The search covers 9 films that contain selenium, with a target ionisation energy of 6.4 eV and a tolerance of 0.1 eV. Calculations are made with PBE in VASP, one candidate at a time.

Values of band gap already calculated for the candidates are collected in the following table.

| candidate | crystal structure | film | band gap (eV) |
|---|---|---|---|
| GaPSe4(100) | I-4 | 12.0 Å | 1.32 |
| ZnCdTeSe(11-20) | R3m | 8.8 Å | 1.44 |
| CuSbSe2(010) | Pnma | 8.1 Å | 0.38 |
| Cd2SeS(11-20) | P3m1 | 4.3 Å | 2.24 |
| Sn4PbTe4Se(100) | I4mm | 6.8 Å | 0.25 |
| BaAg2SnSe4(001) | I222 | 8.6 Å | 0.98 |
| Si5Se2O8(001) | – | 9 Å, Se at the surface | 2.43 |
| CdHgTeSe(11-20) | – | 9 Å, Te at the surface | 1.16 |
| NaAgSe(110) | – | 10 Å, Ag at the surface | 0.55 |

Among films that contain selenium, a larger band gap has mostly been found together with a higher ionisation energy in earlier calculations, and the search is guided accordingly.

The first candidate is GaPSe4(100), with an ionisation energy of 5.8 eV. Too low. A larger band gap is chosen next, that of Cd2SeS(11-20) (2.24 eV), which yields 6.0 eV. The result is too low. Si5Se2O8(001), whose band gap is larger at 2.43 eV, follows and gives 6.4 eV. This matches 6.4 eV within the tolerance, so the search is concluded with this crystal.